### Lattice parameter a of LaN (rock salt) versus pressure: search for a target value

The lattice parameter a of LaN (rock salt) should reach 5.202 Å, within 0.007 Å. The pressure needed for this is found by LDA calculations in GPAW. Only the settings 0, 3, 6 and 9 GPa are accessible to the calculations.

We start at 0 GPa and obtain 5.216 Å. The value so far is too high. Since pressure usually shortens the lattice parameters, the next setting is 6 GPa, which gives 5.146 Å. Since the target falls between the runs at 0 GPa and 6 GPa, the next run is at 3 GPa, giving 5.181 Å. With the target of 5.202 Å falling between the results for the neighbouring settings 0 GPa and 3 GPa, and neither within tolerance, the search ends without a match. The best available setting is 0 GPa, giving 5.216 Å. The target would be reached at about 1.2 GPa on a straight line between the two.